## Worked example: the strain along [0001] under uniaxial stress at which ZrNb2V3N6 (P3m1) reaches a given volume per atom

For ZrNb2V3N6 (P3m1) we seek the strain along [0001] under uniaxial stress that brings its volume per atom to 9.92 Å³, allowing a tolerance of 0.01 Å³. The calculations are run with PBE in VASP. Only the settings -1, 0, +1 and +2 % can be computed. Intermediate values are not available.

The opening run is made at −1 %, and it returns 9.87 Å³. It is known that stretching a crystal usually gives it more volume. With the present result too low, that points us towards +1 %, and the calculation there gives 9.98 Å³. A straight line through the last two runs reaches the target at about −0.1 %. The nearest available setting is 0 %, which gives 9.92 Å³. This meets the target of 9.92 Å³ within the tolerance, and the search ends after three runs.